Choosing the biaxial strain in the (001) plane that gives La2YAl3O9 (P4/mmm) a wanted mean nearest-neighbour distance

At which biaxial strain in the (001) plane does the mean nearest-neighbour distance of La2YAl3O9 (P4/mmm) come to 2.0484 Å, within 0.0008 Å? This is answered with calculations in MACE 0.3.16, using MACE-MPA-0. The only settings that can be computed are -0.75, 0, +0.75 and +1.5 %.

The search starts at 0 %. The result is 2.0385 Å.

The last value was too low. It is known that stretching a crystal usually moves its atoms apart. We therefore try +0.75 %. With this setting the result is 2.0449 Å.

Drawing a straight line through the last two results gives about +1.16 % for the target. The nearest setting available is +1.5 %. It yields 2.0484 Å.

This value is close enough to 2.0484 Å. The search ends after three runs.